For HfSe2 (CdI2 type), the shear strain between [11-20] and [1-100] is varied until the minimum direct gap is 2.62 eV within 0.01 eV. All runs use evGW@r2SCAN in VASP. Before these calculations, each structure was relaxed with HSE06+D3. Runs are possible only at the following settings: 0, +1.12, +2.25 and +3.38 %.

Starting at +3.38 % gives 2.43 eV. The result of the first run, made at an end of the range, is too low. Only settings on one side are left, and +1.12 % comes next, giving 2.62 eV. The result is within the tolerance, and the search stops.